This section determines the biaxial strain in the (001) plane that brings the mean nearest-neighbour distance of Mn4Te3Se (P4mm) to 2.5918 Å, to within 0.0005 Å, using rev-vdW-DF2 as implemented in VASP 6.6.1. Calculations are available only at the settings -1, -0.5, 0, +0.5 and +1 %.

The initial run is made at 0 % and gives 2.5870 Å. At this stage the value was too low. It is known that stretching a crystal usually moves its atoms apart. The search therefore turned to +1 %, and the result was 2.5921 Å. That result is within the tolerance, and the search is complete after two runs. An interpolation between the calculated points places the exact value of 2.5918 Å at roughly +0.941 %.